Crystals of space group I4/mmm that contain beryllium screened for a target formation energy

We search 8 crystals of space group I4/mmm that contain beryllium for one whose formation energy equals -0.05 eV/atom within 0.01 eV/atom. Each candidate requires a calculation with PBEsol, carried out in GPAW. The table below lists the volume per atom of every candidate, taken from earlier calculations.

```
candidate,volume per atom (Å³)
MnBe12,8.1
Be3Ni,8.4
Be12Co,8.1
TiBe12,8.6
TaBe12,8.6
VBe12,8.3
ZrBe12,9.0
Ca2BeN2,14.3
```

Earlier results for crystals of space group I4/mmm that contain beryllium show that those with a larger volume per atom mostly have a lower formation energy. This guides the choice of the next candidate.

For Be3Ni, taken first, the result is -0.30 eV/atom. This is too low, so a crystal with a smaller volume per atom is chosen next: MnBe12, with a volume per atom of 8.1 Å³. It gives -0.05 eV/atom. The result falls within the tolerance, and the search among the crystals stops here after two runs.